# The band gap of Ga2Cd3GeO8 (Cm) as a function of share of Cd replaced by Zn

We look for the share of Cd replaced by Zn at which the band gap of Ga2Cd3GeO8 (Cm) reaches 2.20 eV, within 0.05 eV, using mBJ in VASP. Prior to these calculations, each structure was relaxed using PBE. We can run at 0, 33.3, 66.7 and 100 % only.

Starting at 0 %, the calculation yields 2.11 eV. Since the opening run used a limiting setting and its value was too low, only one side is left to try. Running 33.3 % next gives 2.34 eV. No setting reaches the target. 0 % and 33.3 % are neighbours, and 2.20 eV lies between their results, yet neither falls within the tolerance. The closest is 0 %, with 2.11 eV, and a straight line between the two results meets the target at about 13 %.